The question considered is which of 13 crystals that contain iron reaches a net spin moment per atom of 0.37 μB, with a tolerance of 0.06 μB. The net spin moment per atom is computed candidate by candidate, with PBE in SIESTA. The table below lists, for each candidate, the density of states near the Fermi level obtained in earlier calculations.

```
candidate    structure  DOS within 0.2 eV of the Fermi level (states/eV per atom)
InFe2Co         P4/mmm                                                      0.835
Cr3Ga2Fe3C2      P-4m2                                                      0.770
FeCo2        CdI2 type                                                      0.965
MnFeNi5Pd       P4/mmm                                                      0.690
FeAgSeO            R3m                                                      0.801
FeMo3N4           P2/m                                                      0.583
MnFePd2         P4/mmm                                                      1.055
Fe3PdN           Pm-3m                                                      0.795
LiFePt2         P4/mmm                                                      0.720
FeNi3Si2         P-3m1                                                      0.590
Fe4CoPt3        I4/mmm                                                      0.864
Fe3C2           I4/mmm                                                      0.950
FeCoNi2           P4mm                                                      0.954
```

The choice of candidate is guided by earlier results for crystals that contain iron: where the density of states near the Fermi level is higher, the net spin moment per atom is mostly larger as well. Calculated first, Cr3Ga2Fe3C2 has a net spin moment per atom of 0.77 μB. As the result exceeds the target, the next candidate should have a lower density of states near the Fermi level. MnFeNi5Pd, with 0.690 states/eV per atom, yields 1.23 μB. The result for MnFeNi5Pd does not follow the rule of thumb and lies further from the target. The density of states near the Fermi level alone is thus an incomplete guide. As the result exceeds the target, the next candidate should have a lower density of states near the Fermi level. FeMo3N4, with 0.583 states/eV per atom, yields 0.36 μB. With this result the target of 0.37 μB is met within the tolerance, and this crystal is therefore the answer.